Among 10 crystals that contain selenium, I looked for one with a lattice thermal conductivity at 300 K of 30.14 W/(m K), within 0.60 W/(m K), calculating one at a time with r2SCAN in VASP 6.6.1. Each candidate's mean atomic mass was known in advance:

| candidate | mean atomic mass (u) |
|---|---|
| Zn2BeSe2S (Imm2) | 55.0 |
| CsLaSe2 (R-3m) | 107.4 |
| MgZnSeS (R3m) | 50.2 |
| MgGa2Se4 (I-42m) | 68.5 |
| Cd4TeSe3 (P-43m) | 101.8 |
| MgZn2TeSe2 (P3m1) | 73.4 |
| Zn4SeS3 (P-43m) | 54.6 |
| MgBe3Se4 (P-43m) | 45.9 |
| Cd4Se3S (P-43m) | 89.8 |
| BeCd3Se4 (P-43m) | 82.8 |

The guide here was a trend from earlier results for crystals that contain selenium, in which a higher mean atomic mass mostly comes with a lower lattice thermal conductivity at 300 K. Starting with Zn2BeSe2S, I got a lattice thermal conductivity at 300 K of 15.44 W/(m K). Too low, so I picked MgBe3Se4, whose mean atomic mass of 45.9 u is lower. Its result was 30.07 W/(m K). That puts it within the tolerance, so I stopped the search with this crystal.